## Setting biaxial strain in its plane so that TiSnS4 (single layer) has the wanted ionisation energy

Question: at which biaxial strain in its plane does the ionisation energy of TiSnS4 (single layer) reach 6.90 eV, within 0.02 eV? Answered with r2SCAN calculations in GPAW. Structures were relaxed beforehand with PBE. Calculations can be done at -2.4, -1.2, 0, +1.2 and +2.4 % only.

Initial setting 0 % gives 6.74 eV.
Too low. One run does not show which way to go, so a second run is made at +2.4 %: 6.91 eV.
+2.4 % gives 6.91 eV, within tolerance. Search done after two runs.